Which share of Sb replaced by N gives InSb (zinc blende) a volume per atom of 29.24 Å³, within 1.00 Å³? Runs with PET-OMAD-S in UPET are carried out until this is settled. Runs are available at 0, 25, 50, 75 and 100 % and at no other settings.

A first calculation is made at 50 %. The result is 23.62 Å³. This lies below the target. A second run at 25 % is needed to establish the direction, and it gives 28.68 Å³. With this value the target of 29.24 Å³ is met within the tolerance, and the search is finished.